Which of 13 crystals that contain oxygen has an elastic constant C11 of 122.95 GPa, to within 6.00 GPa? We calculate the elastic constant C11 for one candidate at a time, using PBE+U in the unnamed code. Earlier calculations provide the following values of the mean nearest-neighbour distance for the candidates.

| candidate | mean nearest-neighbour distance (Å) |
|---|---|
| ZrSiO4 (F-43m) | 1.69 |
| PbTiO3 (cubic perovskite) | 2.15 |
| GaInCu2O4 (P-3m1) | 1.94 |
| Li2ZrWO6 (P4/m) | 2.03 |
| La2SnPbO6 (R-3) | 2.21 |
| La2HfPbO6 (R-3) | 2.21 |
| PbZrO3 (cubic perovskite) | 2.27 |
| SnPbO3 (cubic perovskite) | 2.23 |
| La2TiPbO6 (R-3) | 2.13 |
| Ba2TiPbO6 (P4/mmm) | 2.21 |
| SnSiO4 (F-43m) | 1.67 |
| AlGaCu2O4 (P-3m1) | 1.92 |
| SiGeO4 (F-43m) | 1.64 |

We can use earlier results for crystals that contain oxygen here: those with a larger mean nearest-neighbour distance mostly have a higher elastic constant C11, so this guides the choice.

We start with Li2ZrWO6, whose elastic constant C11 comes out as 205.40 GPa. Too high. Following the rule of thumb, we move to a smaller mean nearest-neighbour distance and try ZrSiO4 (1.69 Å), which gives 120.51 GPa. This is close enough, so this crystal is our answer after two runs.